Among 9 crystals of space group I-4m2 that contain sulfur, the aim was to find one with a transverse speed of sound of 2.264 km/s within 0.040 km/s. The transverse speed of sound was calculated for one candidate at a time with SevenNet-0 in SevenNet 0.13.0. The mean atomic mass was already known for every candidate and is listed below.

| candidate | mean atomic mass (u) |
|---|---|
| Mg3Se2S | 43.8 |
| Cd5S4O | 70.6 |
| Lu2VAsS8 | 61.0 |
| Zn4CdS5 | 53.4 |
| Zn3Se2S | 64.4 |
| Cd3Se2S | 87.9 |
| Cd5TeSe2S2 | 91.2 |
| Hg3Se2S | 132.0 |
| Be4CdS5 | 30.9 |

Among crystals of space group I-4m2 that contain sulfur, earlier results showed that the transverse speed of sound was mostly lower where the mean atomic mass was higher, and candidates were chosen accordingly.

The initial candidate, Mg3Se2S, gave a transverse speed of sound of 2.517 km/s. The value was above the target. A crystal with a higher mean atomic mass, Zn4CdS5 at 53.4 u, was calculated next and yielded 2.552 km/s. For Zn4CdS5, the value moved away from the target in spite of the rule of thumb. Other factors besides the mean atomic mass evidently played a role, and further candidates were calculated. Since the value exceeded the target, the next candidate had a higher mean atomic mass. This was Zn3Se2S (64.4 u), which gave 2.270 km/s. This crystal met the requirement, and the search ended after three runs.